This search looks for the biaxial strain in the (0001) plane at which Ga4TeSeS2 (P3m1) reaches a mean nearest-neighbour distance of 2.410 Å, within 0.001 Å. I ran the calculations with LDA in SIESTA 5.4.2. The available settings are limited to -3, -2, -1 and 0 %, and I have no runs at any other value.

The first run, at 0 %, gave 2.426 Å. At this point the result is too high. I know that stretching a crystal usually moves its atoms apart, so the next setting to try is -1 %. It gave 2.418 Å. The linear estimate from the two latest runs is -2.0 %. Taking the nearest setting, -2 %, I obtained 2.409 Å. The result lies within the tolerance of the target, so no further runs are needed.